**Finding the biaxial strain in the (001) plane that gives GaCuI4 (I-4) a chosen effective hole mass**

We want the effective hole mass of GaCuI4 (I-4) to come to 0.76 mₑ, within 0.01 mₑ, and ask which biaxial strain in the (001) plane achieves this. The answer comes from PBEsol calculations in VASP. The choice is restricted to 0, +0.75, +1.5 and +2.25 %, since these are the only settings at which a run can be made.

The first run, at 0 %, gives 0.73 mₑ.

Starting at an end of the range gave a value that was too low. That leaves a single direction to search in, and the next choice is +0.75 %. It yields 0.76 mₑ. This is within the tolerance, and the search ends here after two runs.